**Adjusting the biaxial strain in the (0001) plane to set the density of GaAlN2 (P3m1)**

Using PW91 in GPAW, we seek the biaxial strain in the (0001) plane for which the density of GaAlN2 (P3m1) comes to 4.65 g/cm³, allowing a tolerance of 0.01 g/cm³. Runs were possible at -1.5, -0.75, 0, +0.75 and +1.5 % and at no other settings, which limits the question to these points.

We begin at 0 %, which yields 4.55 g/cm³. The value so far was too low. Because stretching a crystal usually lowers its density, the next run used -0.75 %, which gave 4.59 g/cm³.

A straight line through the last two runs reaches the target at about -1.88 %. The nearest available setting is -1.5 %, which gives 4.65 g/cm³. The value is therefore acceptable, and the search concludes after three runs in total.

Taken together, the runs form the sequence shown in the table below, from first to last.

```
strain (%)  density (g/cm³)
0                      4.55
-0.75                  4.59
-1.5                   4.65
```